### Adjusting pressure to set the lattice parameter c of CuBiSeO (P4/nmm)

For CuBiSeO (P4/nmm), the pressure giving a lattice parameter c of 8.51 Å, within 0.02 Å, was sought. The runs used PBEsol in VASP. Runs were available for 0, 2.5, 5, 7.5 and 10 GPa, and only for these.

A first run was made at 0 GPa. It gave 8.89 Å. The value so far was too high. Because pressure usually shortens the lattice parameters, the next run used 2.5 GPa, which gave 8.75 Å. From the last two runs, a linear estimate placed the target near 6.8 GPa. Since 7.5 GPa was the closest available setting, it was used, giving 8.52 Å. Since this met the target within the tolerance, the search was complete after three runs.